# Steering HfN (rock salt) towards a target density through the strain along [001] under uniaxial stress

We set out to find which strain along [001] under uniaxial stress gives HfN (rock salt) a density of 13.814 g/cm³, within 0.010 g/cm³, by calculating with PBEsol in the unnamed code. The calculations can only be run at a fixed set of settings, however: 0, +1, +2 and +3 %.

Starting at 0 %, we obtain 14.015 g/cm³. At this point the value is too high. It is well established that stretching a crystal usually lowers its density, so +2 % is the sensible next step. It gives 13.820 g/cm³. That lies within the tolerance, and no further runs are needed.